### Screening films with (10-10) faces that contain tellurium for a target work function

To find a crystal among 12 films with (10-10) faces that contain tellurium whose work function equals 4.70 eV within 0.06 eV, we calculated the work function candidate by candidate using PBE in GPAW. For each candidate, the mean nearest-neighbour distance obtained in earlier calculations is given in the table below.

```
candidate,crystal structure,film,mean nearest-neighbour distance (Å)
CrTe(10-10),NiAs type,10.7 Å,2.828
IrTe2(10-10),CdI2 type,3.4 Å,2.585
CoNiTe4(10-10),P-3m1,10.0 Å,2.508
MnFeTe2(10-10),P-3m1,7.2 Å,2.569
Pt3Te4Se2(10-10),–,"10 Å, Se at the surface",2.628
Pt2Te3S(10-10),–,"14 Å, S at the surface",2.607
PdTe2(10-10),CdI2 type,17.7 Å,2.686
TlMo3Te3(10-10),P6_3/m,8.4 Å,2.827
InTe(10-10),NiAs type,3.7 Å,2.998
PtTe2(10-10),CdI2 type,7.0 Å,2.665
Pt2Te3Se(10-10),–,"14 Å, Se at the surface",2.644
Pt3Te4S2(10-10),–,"10 Å, S at the surface",2.560
```

The choice of candidates was guided by earlier results for films with (10-10) faces that contain tellurium, in which a larger mean nearest-neighbour distance mostly goes together with a smaller work function.

The first candidate, PtTe2(10-10), gives a work function of 4.94 eV. This is above the target, so we turned to a crystal with a larger mean nearest-neighbour distance, namely PdTe2(10-10) (2.686 Å), which gives 4.73 eV. Its value matches the target of 4.70 eV within the tolerance, so this is the crystal that was sought.